### Picking a crystal from crystals of space group P3m1 by its minimum direct gap

This search aims to find which of 12 crystals of space group P3m1 reaches a minimum direct gap of 3.4 eV, to within 0.2 eV. The calculations use HSEsol in the unnamed code, one crystal after another. These calculations started from structures already relaxed with PBEsol.

Each candidate comes with a known mean atomic mass, collected in the table below.

```
candidate    mean atomic mass (u)
GaBP2                       35.62
AlGaInSb3                   96.13
AlIn3N4                     53.43
LaScO3                      46.37
MgGeN2                      31.24
YGa2InN4                    49.90
LaY2GaO6                    48.24
Zn5CdTe3Se3                 88.25
AlGaInP3                    50.74
Sc3Al2InN6                  32.31
AlGaInAs3                   72.72
LaY2AlO6                    43.97
```

Among crystals of space group P3m1, the mean atomic mass and the minimum direct gap tend to move in opposite directions in earlier results, so a higher mean atomic mass points to a smaller minimum direct gap. This helps decide where to look. The first candidate is LaY2AlO6, and its minimum direct gap comes out at 4.7 eV. The value lies above the target. A higher mean atomic mass is needed, and AlIn3N4, with 53.43 u, gives 1.2 eV. A straight line through the last two results puts the target at a mean atomic mass of about 47.48 u. Of the crystals left, LaY2GaO6 comes closest with 48.24 u, and it gives 3.4 eV. The result sits close enough to the target to settle the matter, and the search ends with this crystal after three runs.